We want to find, among 12 films with (10-10) faces, one with a work function of 4.683 eV (within 0.030 eV). Each candidate is calculated in turn using PBEsol in GPAW.

Here is the mean nearest-neighbour distance for each candidate, taken from earlier calculations:

```
candidate        crystal structure    film  mean nearest-neighbour distance (Å)
VP(10-10)                NiAs type   8.0 Å                                 2.33
CuAu3Sn4(10-10)              P-3m1   7.4 Å                                 2.68
PdBi(10-10)              NiAs type  11.1 Å                                 2.79
CoTe(10-10)              NiAs type   6.7 Å                                 2.52
PtPb(10-10)              NiAs type  14.9 Å                                 2.76
CoPd(10-10)              NiAs type   6.9 Å                                 2.51
CoSn(10-10)                 P6/mmm  16.6 Å                                 2.53
TaNb2N3(10-10)                 R32   8.8 Å                                 2.14
CrFeTe2(10-10)               P-3m1  10.4 Å                                 2.57
WN(10-10)                 wurtzite   5.0 Å                                 1.91
ReB2(10-10)               P6_3/mmc  10.0 Å                                 1.91
CaCdPb(10-10)                P-62m  20.0 Å                                 3.06
```

To choose the next candidate, it helps that for films with (10-10) faces a larger mean nearest-neighbour distance has mostly gone with a smaller work function in earlier results.

Starting with CuAu3Sn4(10-10), the calculated work function is 4.289 eV.

That falls short, so the next candidate is VP(10-10), with a smaller mean nearest-neighbour distance of 2.33 Å. Its result is 4.833 eV.

From a straight line through the two most recent results, the target should sit at a mean nearest-neighbour distance of about 2.43 Å. The best match left is CoPd(10-10) at 2.51 Å, giving 5.097 eV.

CoPd(10-10) does not follow the rule of thumb: its result is further from the target. So other factors besides the mean nearest-neighbour distance play a role. Since the result is too high, I moved to a crystal with a larger mean nearest-neighbour distance, namely CoSn(10-10) (2.53 Å), which gives 4.267 eV.

The value is below the target. A crystal with a smaller mean nearest-neighbour distance is needed, so I took CoTe(10-10) (mean nearest-neighbour distance of 2.52 Å), and it gives 4.667 eV.

That is within tolerance, so this crystal is the answer to the search.